Among 16 crystals of two elements, we look for a density of 5.967 g/cm³, allowing a tolerance of 0.300 g/cm³. The density is computed with rev-vdW-DF2 in CP2K 2026.2, one candidate at a time.

The mean atomic mass of each candidate is already known and is listed below.

| candidate | mean atomic mass (u) |
|---|---|
| Nb2Mo3 (C2/m) | 95 |
| ScS (rock salt) | 39 |
| HfC (NiAs type) | 95 |
| WS2 (P6_3mc) | 83 |
| LuBi (rock salt) | 192 |
| SiSe2 (C222_1) | 62 |
| WGe2 (I4/mmm) | 110 |
| SiC (R3m) | 20 |
| SiSe2 (Ibam) | 62 |
| GaN (zinc blende) | 42 |
| CoGe (P2_13) | 66 |
| Si3Ge (P3m1) | 39 |
| BaAl2 (cubic Laves) | 64 |
| ScSe (rock salt) | 62 |
| Al3Pd2 (P-3m1) | 59 |
| Sn3As4 (P6_3/m) | 94 |

For crystals of two elements, earlier results indicate that the density is mostly higher when the mean atomic mass is higher. The search makes use of this.

1. The search begins with Si3Ge. Its density is 3.080 g/cm³.
2. Since the result is too low, the next candidate should have a higher mean atomic mass. We choose WS2, with 83 u, and obtain 7.692 g/cm³.
3. The last two results define a straight line that reaches the target at a mean atomic mass of about 67 u. The nearest candidate still available is CoGe, with 66 u, and its result is 8.700 g/cm³.
4. With CoGe, the value moves away from the target rather than toward it, showing that the mean atomic mass is not the only factor. The search goes on. With the result above the target, we continue with GaN, whose mean atomic mass is lower at 42 u. It gives 5.890 g/cm³.

The search thus ends with this crystal, which meets the target within the tolerance.